Screening crystals that contain aluminium for a wanted elastic constant C11

We are looking among 11 crystals that contain aluminium for one with an elastic constant C11 of 321.5 GPa, to within 9.0 GPa. Each candidate is calculated separately with PBE in the unnamed code. The table below lists the formation energy of each candidate, taken from earlier calculations.

```
candidate,formation energy (eV/atom)
Al4AsPS3 (P-6m2),-0.453
GaAlN2 (P-4m2),-0.893
Al2SbAs (P-4m2),-0.299
InAlSb2 (R3m),-0.131
LaAlO3 (cubic perovskite),-3.267
AlBP2 (P3m1),-0.223
AlGaWO6 (P-42_1m),-2.244
Al5AsP4 (R3m),-0.602
Al2PN (P-4m2),-0.713
Al2MoO6 (P4_2/mnm),-2.459
LaSc2AlO6 (R3),-3.253
```

For crystals that contain aluminium, earlier results show an elastic constant C11 that is mostly lower where the formation energy is higher. We let this guide which candidate to try.

1. Our first calculation is for Al2PN: 201.6 GPa.
2. The result is below the target. We move to a lower formation energy and pick AlGaWO6 (-2.244 eV/atom), which gives 280.9 GPa.
3. Fitting a straight line to the last two results gives an estimated formation energy of -3.028 eV/atom. LaSc2AlO6, at -3.253 eV/atom, is the best match left. It yields 271.9 GPa.
4. The value for LaSc2AlO6 moved the wrong way, which shows that the formation energy is not the whole story. We keep going. To bring the value up we choose a lower formation energy: LaAlO3 has -3.267 eV/atom and gives 326.8 GPa.

That is close enough to 321.5 GPa, and this crystal is the one we were after.